Calculations with PBEsol in VASP, made for one candidate at a time, are to find which of 9 crystals of space group P4/mmm that contain carbon has a shear modulus of 187.53 GPa, within 3.00 GPa. The formation energy of every candidate is known from previous calculations and is collected in the following table.

| candidate | formation energy (eV/atom) |
|---|---|
| ZrTiC2 | -0.83 |
| HfTiC2 | -0.91 |
| MgScHC | -0.36 |
| Zr2PC | -0.93 |
| Zr2CO | -1.84 |
| HfMoC2 | -0.46 |
| TiRuCN | -0.28 |
| HfTiAsC | -0.38 |
| Nb2CN | -0.94 |

Previous results for crystals of space group P4/mmm that contain carbon show formation energy and shear modulus mostly moving in opposite directions, those with a higher formation energy having a lower shear modulus. This guides the selection.

TiRuCN is taken first, with a result of 112.32 GPa. Too low a result calls for a lower formation energy. The choice falls on Nb2CN, whose formation energy is -0.94 eV/atom, and it gives 190.65 GPa. A linear estimate from the last two results places the target near a formation energy of -0.91 eV/atom. The closest remaining candidate is HfTiC2, at -0.91 eV/atom, which yields 186.50 GPa. With this result the search is complete after three runs, and this crystal is the one sought.